At which strain along [001] under uniaxial stress does the density of Ba2NbBiO6 (Pmm2) come to 6.456 g/cm³? The answer is found by calculations with PBEsol in VASP. A deviation of up to 0.004 g/cm³ is accepted. Only the settings -2, -1, 0, +1 and +2 % are available for runs.

The first run is at 0 %. It gives 6.470 g/cm³. The current value is too high. It is known that stretching a crystal usually lowers its density. The search therefore moves to +2 %, which gives 6.426 g/cm³. The linear estimate through the two latest points is +0.6 %. Rounded to an available setting, this is +1 %. The calculation there gives 6.448 g/cm³. For 0 % and +1 %, the two results lie on opposite sides of 6.456 g/cm³. These settings are neighbours, so no setting in between can be tried. Neither result is within the tolerance. The closer one is 6.448 g/cm³, from +1 %. Linear interpolation gives an estimate of about +0.6 %.